Strain along [100] under uniaxial stress and the uniaxial stress of Li2MnO3 (C2/m)

For Li2MnO3 (C2/m), the question was at which strain along [100] under uniaxial stress its uniaxial stress would equal 2.188 GPa, within 0.400 GPa. It was answered with PBEsol calculations run in Quantum ESPRESSO. Runs were possible only at -1.5, -0.75, +0.75 and +1.5 %.

The starting point was -0.75 %, where the value came out as -2.064 GPa.

The last value was too low. The next setting, +1.5 %, was taken from the side indicated by the fact that more stretching needs more tensile stress, and the run gave 3.934 GPa.

The straight line through the two latest points met the target at about +0.85 %. At +0.75 %, the nearest available setting, the result was 2.005 GPa.

This met the target within the tolerance. In all, three runs were made.